Which of these 11 crystals that contain zinc has a mean nearest-neighbour distance of 2.53 Å, within 0.03 Å? To find out, I calculate the mean nearest-neighbour distance for one candidate at a time with r2SCAN+rVV10 in the unnamed code. The mean atomic mass of each candidate is already known and is listed below.

```
candidate             mean atomic mass (u)
MgZnSeS (P3m1)                          50
MgZn2Si3N6 (Cm)                         27
MgZn2Ge3O6 (P3m1)                       39
Mg2Zn2Cd2Se5S (P3m1)                    69
ZnH6C2 (P2_1/c)                         11
ZnPb2F6 (I4/mmm)                        66
ZnSeO4 (I4_1/a)                         35
ZnCd2O3 (Imm2)                          56
MgZnGe2O6 (R3)                          33
Zn3Ni3Ge2 (Pmm2)                        65
Mg4Zn3O7 (C2/m)                         29
```

What helps here is that, for crystals that contain zinc, earlier results show a higher mean atomic mass mostly going with a larger mean nearest-neighbour distance. I picked candidates on that basis.

Starting with MgZnGe2O6, the result was 1.89 Å. Too low, so the search moved to a higher mean atomic mass. The next candidate, Zn3Ni3Ge2 with 65 u, gave 2.49 Å. A linear estimate from the last two results points to a mean atomic mass of about 67 u. I took ZnPb2F6, the nearest of those left with 66 u, and got 2.20 Å. With ZnPb2F6, the result went the wrong way, which shows that the mean atomic mass doesn't decide everything. I continued the search. Since the result is below the target, I moved to a higher mean atomic mass and took Mg2Zn2Cd2Se5S (69 u), which gave 2.51 Å. That matches the target of 2.53 Å within the tolerance, so this is the crystal I was looking for. It took four runs to find it.